At what pressure does the lattice parameter c of ZrNb5N6 (R32) equal 16.44 Å to within 0.01 Å? This is determined by PBEsol calculations in VASP 6.6.1. Calculations are available only at the following settings: 0, 1.5, 3 and 6 GPa.

The first run, at 0 GPa, gives 16.49 Å.

The current result is too high, and pressure usually shortens the lattice parameters. The search therefore moves to 3 GPa. Result: 16.44 Å. With this result the target of 16.44 Å is reached within the tolerance, and the search stops.